We are given 13 crystals that contain copper and wish to find one whose mean nearest-neighbour distance lies within 0.020 Å of 2.444 Å. The mean nearest-neighbour distance is computed for a single candidate at a time, with r2SCAN in VASP. We start from the following table, which gives the known mean atomic mass of each candidate.

```json
[
  {"candidate": "CoCu2S4", "structure": "Imma", "mean atomic mass (u)": 44.9},
  {"candidate": "Al5CuS8", "structure": "F-43m", "mean atomic mass (u)": 32.5},
  {"candidate": "Cu2S", "structure": "Pn-3m", "mean atomic mass (u)": 53.1},
  {"candidate": "ScAlCu2O4", "structure": "C2/m", "mean atomic mass (u)": 32.9},
  {"candidate": "GaCuSiO4", "structure": "C2/m", "mean atomic mass (u)": 32.2},
  {"candidate": "ZnCuAgSnSe4", "structure": "C2", "mean atomic mass (u)": 83.9},
  {"candidate": "Al2Ni5Cu", "structure": "I4/mmm", "mean atomic mass (u)": 51.4},
  {"candidate": "Ba2LaCu3O7", "structure": "Pmmm", "mean atomic mass (u)": 55.1},
  {"candidate": "LiYCu2P2", "structure": "P-3m1", "mean atomic mass (u)": 47.5},
  {"candidate": "In2Ni3Cu3", "structure": "R-3m", "mean atomic mass (u)": 74.5},
  {"candidate": "VCu3O4", "structure": "I-42m", "mean atomic mass (u)": 38.2},
  {"candidate": "CuAsTe", "structure": "Pnma", "mean atomic mass (u)": 88.7},
  {"candidate": "BeCu2SnSe4", "structure": "Aem2", "mean atomic mass (u)": 71.3}
]
```

Previous results for crystals that contain copper suggest that a higher mean atomic mass generally accompanies a larger mean nearest-neighbour distance. The choice of candidate is guided by this. The first candidate is Al2Ni5Cu, whose mean nearest-neighbour distance comes out at 2.487 Å. That is too high, so we turn to a crystal with a lower mean atomic mass: LiYCu2P2, whose mean atomic mass is 47.5 u. It gives 2.457 Å. That matches the target of 2.444 Å, so this crystal is the one sought.